The mean nearest-neighbour distance should be 2.423 Å, within 0.030 Å. Candidates: 13 crystals that contain titanium, calculated in turn with LDA in VASP 6.6.1. The mean atomic mass is already known for every candidate:

```
candidate	structure	mean atomic mass (u)
TiMoN	Imma	52.6
Ti3TaGe2	I4mm	78.3
Sr2TiPbO6	Amm2	52.6
TiTaSi4	P2_1/m	56.9
EuTi2PbO6	I-42m	55.1
TiAl2	I4_1/amd	33.9
TiTeS	P6_3mc	69.2
TiCu2	P6/mmm	58.3
Ti2GaC	P6_3/mmc	44.4
TiNbGa2	Pmmm	70.1
ZrTiIrMo	F-43m	106.8
TiNbCN	R3m	41.7
TiVC2	R-3m	30.7
```

Among crystals that contain titanium, a higher mean atomic mass has mostly gone with a larger mean nearest-neighbour distance in earlier results. The search uses this to pick candidates.

Run 1, Sr2TiPbO6: 2.051 Å.

To bring the value up, Ti3TaGe2 is chosen for its higher mean atomic mass (78.3 u). Result: 2.593 Å.

Drawing a straight line through the last two results gives about 70.2 u for the mean atomic mass. Of those left, TiNbGa2 (70.1 u) is nearest: 2.729 Å.

TiNbGa2 went the wrong way despite its mean atomic mass, so the mean atomic mass alone does not decide. Continuing. To bring the value down, EuTi2PbO6 is chosen for its lower mean atomic mass (55.1 u). Result: 2.063 Å.

A straight line through the last two results puts the target at a mean atomic mass of about 63.2 u. Nearest remaining: TiCu2 (58.3 u), which gives 2.426 Å.

This crystal is the one that was looked for, and the search ends.